**Finding the pressure that brings MgTe (wurtzite) to a chosen shortest interatomic distance**

To find where the shortest interatomic distance of MgTe (wurtzite) comes to 2.58 Å, within 0.01 Å, we vary the pressure and calculate each setting with PBE in the unnamed plane-wave code. We can compute the crystal only at 0, 2.1, 4.5, 9, 15, 22.5 and 30 GPa.

The search opens at 0 GPa with a result of 2.82 Å. The current value is too high. It is known that pressure usually brings the atoms closer together, so the search shifts to 9 GPa and finds 2.65 Å. A linear estimate places the target around 12.7 GPa. We take the nearest setting, 15 GPa, and obtain 2.58 Å. That meets the target of 2.58 Å within the tolerance, so no further runs are needed.